## Search over the biaxial strain in the (0001) plane for a target maximum zone-centre phonon frequency without LO shift of CaAgAs (P-62m)

This search looked for the biaxial strain in the (0001) plane that gave CaAgAs (P-62m) a maximum zone-centre phonon frequency without LO shift of 228.16 cm⁻¹, within 0.80 cm⁻¹. The maximum zone-centre phonon frequency without LO shift was calculated with PBE, using VASP. Calculations could be done only for the settings -1.6, -0.8, 0, +0.8 and +1.6 %, and no values between or beyond these were available.

The first run, at 0 %, gave 226.32 cm⁻¹. The value was below the target. Since one run could not show the direction, a second run was made at +0.8 %, which gave 222.12 cm⁻¹.

The change moved away from the target, so I went to the other side, to -0.8 %. It gave 230.32 cm⁻¹. The search ended without a suitable setting. The target of 228.16 cm⁻¹ lay between the results for -0.8 % and 0 %, which are neighbouring settings, but neither result was within the tolerance. The closer one was 0 %, with 226.32 cm⁻¹, and a straight line between the two results reached the target at about -0.37 %.

For reference, the runs from this section were collected in the following table in the order they were made.

| strain (%) | max. phonon at Γ, no LO shift (cm⁻¹) |
|---|---|
| 0 | 226.32 |
| 0.8 | 222.12 |
| -0.8 | 230.32 |